# Screening crystals of space group P4/mmm that contain palladium for a target Debye temperature

Which of the 13 crystals of space group P4/mmm that contain palladium reaches a Debye temperature of 393 K, within 10 K? We answer this by calculating candidates one at a time with PBEsol in Quantum ESPRESSO 7.5. The table below lists the volume per atom of each candidate, taken from earlier calculations.

\begin{tabular}{lr}
\hline
candidate & volume per atom (Å³) \\
\hline
LiScPd2 & 15.105 \\
FePd3 & 13.948 \\
VPd & 13.627 \\
NiPd & 12.636 \\
LaPdPb2 & 25.081 \\
AuPd & 15.724 \\
AgPd & 15.548 \\
LaPd2Pb & 21.469 \\
ZnPd & 13.682 \\
PdIr & 14.254 \\
PdPt & 14.730 \\
PdRu & 13.931 \\
PdRh & 14.059 \\
\hline
\end{tabular}

Among crystals of space group P4/mmm that contain palladium, a larger volume per atom has mostly gone together with a lower Debye temperature in earlier results. That trend helps decide which candidate to try next. For the first candidate, LiScPd2, the result is 330 K. That is too low, so the next candidate should have a smaller volume per atom. We chose NiPd, whose volume per atom is 12.636 Å³, and it gives 396 K. NiPd gives 396 K, which meets the target, so the search is complete after two runs.